I looked for the biaxial strain in the (100) plane at which GeO2 (rutile) has a minimum direct gap of 1.987 eV, allowing 0.030 eV either way, using r2SCAN+D3(BJ) in GPAW 26.7.0. The crystal structures had been relaxed beforehand with r2SCAN. Only the settings -1, 0, +1 and +2 % can be run, and no values in between.

A first run at -1 % gave a value of 2.523 eV.

With the extreme setting of the first run giving too high a result, every remaining candidate lay on a single side of it. Of these, 0 % was tried next, and the calculation returned 2.323 eV.

A linear estimate based on the last two runs gives about +1.7 %, so I took the nearest available setting, +2 %. It gave 1.994 eV.

With this result the target is met within the tolerance, after three runs.